The goal is a formation energy of −1.535 eV/atom, within 0.100 eV/atom. There are 16 crystals of space group R3 to choose from, and each is calculated with LDA in VASP only when needed.

The table below lists the mean nearest-neighbour distance of every candidate, taken from earlier calculations.

| candidate | mean nearest-neighbour distance (Å) |
|---|---|
| NaLiTa2O6 | 1.975 |
| TiMn2SnO6 | 1.975 |
| Ag2BiPO6 | 1.873 |
| Ge7C | 2.166 |
| Ag2BiSbO6 | 2.074 |
| Hf3Si3N8 | 1.796 |
| Fe4Si3C | 2.058 |
| Ag2BiAsO6 | 1.971 |
| ScAlBi2O6 | 2.004 |
| Li2TaVO6 | 1.848 |
| HfTiNi2O6 | 1.941 |
| ScAl5N6 | 1.894 |
| AsPI6 | 2.750 |
| Na2TaVO6 | 1.921 |
| Co3IrSi4 | 2.312 |
| Li2NbOsSe6 | 2.463 |

The choice is guided by earlier results for crystals of space group R3, where a higher formation energy is mostly found together with a larger mean nearest-neighbour distance.

1. As a first candidate, Ge7C gives 0.355 eV/atom.
2. Too high. A smaller mean nearest-neighbour distance is needed, so Hf3Si3N8 (1.796 Å) is next, giving −1.506 eV/atom.

This crystal matches the target of −1.535 eV/atom within the tolerance, so it is the one we were looking for.